Calculations with PBEsol, performed in VASP for one candidate at a time, are used to find which of 9 crystals of space group R3 has a formation energy of −0.5278 eV/atom to within 0.0800 eV/atom. Values of the mean nearest-neighbour distance from earlier calculations are listed below for all candidates.

| candidate | mean nearest-neighbour distance (Å) |
|---|---|
| Al3Ga3WO12 | 1.892 |
| BaSr2Al3Si3H3 | 2.124 |
| Na2NbBiO6 | 2.078 |
| Nb3V3CoRh | 2.477 |
| Pd4Bi4TeSe3 | 2.661 |
| Zr3Si3N8 | 1.810 |
| AgAu3Sn4 | 2.839 |
| ScTiRuBiO6 | 1.996 |
| TaCr2AlSe6 | 2.497 |

Among crystals of space group R3, a larger mean nearest-neighbour distance has in earlier results mostly gone with a higher formation energy, and the selection is guided accordingly.

Pd4Bi4TeSe3 is calculated first. Its formation energy is −0.3786 eV/atom. The value is above the target. A smaller mean nearest-neighbour distance is therefore sought, and TaCr2AlSe6 (2.497 Å) is calculated next, giving −0.5755 eV/atom. This result matches the target within the tolerance, so the crystal is the one being looked for. The search required two runs.